The aim was a volume per atom of 15.89 Å³ for SrO (rock salt), within 0.09 Å³, by varying the pressure. Calculations used PET-OMAD-S in UPET. Only 0, 3, 6 and 12 GPa are available as settings for the runs.

At 12 GPa, the result is 15.12 Å³. The current result is too low. Because pressure lowers the volume per atom, the search moved to 3 GPa, which gave 16.28 Å³.

A straight line through the last two runs reaches the target at about 6.0 GPa. The nearest available setting is 6 GPa, which gives 15.84 Å³. This meets the target within the tolerance. The search required three runs.